### Tuning the minimum direct gap of Si3N4 (P31c) through the biaxial strain in the (0001) plane

For Si3N4 (P31c), we look for the biaxial strain in the (0001) plane that brings the minimum direct gap to 4.838 eV, allowing a tolerance of 0.020 eV. Each run is a PBE calculation in SIESTA 5.4.2. We take the crystal structures as relaxed earlier with PBEsol. For this question, results are available only for -2.4, -1.6, -0.8 and 0 %.

The first run, at 0 %, gives 4.680 eV.

Since the first run sat at an extreme setting and gave too low a value, only one direction is left to search. The next run used -0.8 %. It gave 4.835 eV.

That lies close enough to the target of 4.838 eV, and the search is complete after two runs.